This search goes through 14 crystals of four elements to find one with an effective hole mass of 2.6 mₑ, within 0.1 mₑ. Candidates are calculated one by one with SCAN, using GPAW. The structures used here are not relaxed with the same method. They were relaxed earlier with PBE. Before choosing, we collect what is already known. Earlier calculations provide the band gap for each candidate:

| candidate | structure | band gap (eV) |
|---|---|---|
| ZnIn4HgS8 | F-43m | 1.08 |
| Li2NbBiO6 | R-3 | 1.57 |
| Mg2GeSnO6 | R3 | 2.83 |
| AgHgAsS3 | Cc | 1.40 |
| BeCd3Se2S2 | P3m1 | 1.38 |
| NaCNO | R3m | 4.82 |
| KAs4IO6 | P6/mmm | 2.77 |
| LiCuHgI4 | P222 | 0.83 |
| Al2Ga4As3P3 | Cm | 1.31 |
| AlGaInN3 | Cm | 1.62 |
| Al3SbAsP | P3m1 | 0.82 |
| Sc2GaInO6 | R3 | 3.58 |
| Hf2SiGeO8 | Immm | 2.06 |
| AlGa2AsP2 | P3m1 | 1.46 |

For crystals of four elements, earlier results give a useful rule: when the band gap is larger, the effective hole mass is mostly larger too. The choice below follows this rule.

First, Al3SbAsP is calculated. The result is an effective hole mass of 0.3 mₑ. Too low. Following the rule of thumb, we pick Sc2GaInO6, with a larger band gap of 3.58 eV. The result is 1.8 mₑ. This is too low, so the next candidate should have a larger band gap. We take NaCNO, whose band gap is 4.82 eV. It gives 2.6 mₑ. This result is within the tolerance, so this is the crystal being sought.